The goal is a Young's modulus of 177.0 GPa, within 7.0 GPa. The candidates are 12 crystals of three elements. We compute them one by one using SevenNet-l3i5 in SevenNet.

The table below lists the volume per atom for each candidate. These values come from earlier calculations.

\begin{tabular}{lr}
\hline
candidate & volume per atom (Å³) \\
\hline
Mg3HgF8 (C2/m) & 12.7 \\
Al2SnC2 (P-3m1) & 13.5 \\
MgGe2O5 (Cmcm) & 11.1 \\
Li5Br4Cl (I4/mmm) & 20.3 \\
Ta2VSi6 (Fmmm) & 14.1 \\
Ag2SiSe3 (Cmc2\_1) & 25.4 \\
Ru4Si3Ge (Pm) & 14.2 \\
NaLiS2 (P6\_3/mmc) & 19.5 \\
RbNbSe3 (Amm2) & 28.6 \\
YGaTl (P-62m) & 24.1 \\
MnNi6Pt (P4/mmm) & 11.5 \\
Ge2OF5 (C2/m) & 12.0 \\
\hline
\end{tabular}

We can lean on earlier results for crystals of three elements. In those, the Young's modulus is mostly lower where the volume per atom is larger. So we pick candidates with that in mind. Take Ta2VSi6 first. It gives 211.5 GPa. Too high. We move to NaLiS2, whose volume per atom is larger at 19.5 Å³. That gives 12.8 GPa. The last two results define a straight line. That line reaches the target near a volume per atom of 15.0 Å³. So we take Ru4Si3Ge, at 14.2 Å³, and get 189.2 GPa. Look at the window first. By our rule and the results, the volume per atom we want sits between 14.2 Å³ and 19.5 Å³. Now look at what is left to try. Nothing untried lands between those two values. The nearest result came from Ru4Si3Ge, with 189.2 GPa.